At which biaxial strain in the (11-20) plane does ZnSnO3 (R3c) have a band gap of 1.27 eV, to within 0.01 eV? Calculations with PBEsol+D3(BJ) in SIESTA are used to answer this. As input, the calculations used structures previously relaxed with HSE06. For now, the runs are limited to the settings -0.75, 0, +0.75 and +1.5 %.

A first run at 0 % comes out at 1.36 eV. Since the value is too high and a single run gives no direction, +0.75 % is tried next, with a result of 1.27 eV. Being within the tolerance, this result concludes the search.